Among 12 crystals of space group Pm-3m, we look for a mean nearest-neighbour distance of 2.625 Å within 0.050 Å, calculating one candidate after another with MS2 in GPAW.

The known mean atomic mass of all candidates is listed in the following table.

\begin{tabular}{lr}
\hline
candidate & mean atomic mass (u) \\
\hline
Na3LiH4 & 10 \\
Ca3GeO & 42 \\
CaC6 & 16 \\
Ca3SnO & 51 \\
Sn & 119 \\
YB6 & 22 \\
Ca3PbO & 69 \\
LaB6 & 29 \\
CaP6 & 32 \\
NaLi3H4 & 6 \\
Bi & 209 \\
Ga3AlN4 & 37 \\
\hline
\end{tabular}

Candidates are chosen using a trend seen in earlier results for crystals of space group Pm-3m. Those with a higher mean atomic mass mostly show a larger mean nearest-neighbour distance.

Starting with Ca3GeO, we obtain 2.556 Å. Too low. The next choice is Ca3SnO, whose mean atomic mass of 51 u is higher, and its result is 2.615 Å. With this, the crystal that was looked for is found.